The aim is the biaxial strain in the (001) plane that brings the strain normal to the plane of C (diamond) to 0.243 %, within 0.050 %. Calculations with Tersoff in LAMMPS answer this. Computations were restricted to -2, -1, +1 and +2 %.

The first run, at +2 %, gives -0.439 %.

The current value is too low, and a crystal that is stretched in a plane usually gets thinner across it. Accordingly, +1 % is tried next and yields -0.224 %.

A linear estimate from the last two runs puts the target at about -1.2 %. The nearest setting available is -1 %, which gives 0.236 %.

The result matches the target of 0.243 % within tolerance, and no further runs are needed.